### Selecting among crystals of space group Imma a crystal with a chosen formation energy

Our question is which of 8 crystals of space group Imma has a formation energy equal to -2.4421 eV/atom, within a tolerance of 0.1000 eV/atom. We answer it by calculating one candidate at a time, with LDA in VASP 6.6.1. The table below lists the volume per atom of each candidate, as known from earlier calculations.

| candidate | volume per atom (Å³) |
|---|---|
| CdPtPb | 20.71 |
| WMoO6 | 13.62 |
| ScZnAlO4 | 10.33 |
| MgSi2O4 | 10.31 |
| ScAlMgO4 | 10.42 |
| HgPtPb | 21.31 |
| GeSnTe2 | 27.98 |
| BaSrO2 | 18.54 |

Among crystals of space group Imma, a larger volume per atom has mostly gone together with a higher formation energy in earlier results. This helps us decide which candidate to try next. We begin with HgPtPb. Its formation energy comes out as -0.0682 eV/atom. Because this is too high, the next run is for ScAlMgO4, a crystal with a smaller volume per atom (10.42 Å³). It yields -3.4986 eV/atom. From a straight line through the last two results we estimate a volume per atom of about 13.77 Å³. The best match among the remaining crystals is WMoO6 (13.62 Å³), for which we find -2.3807 eV/atom. This crystal meets the target within the tolerance, which concludes the search.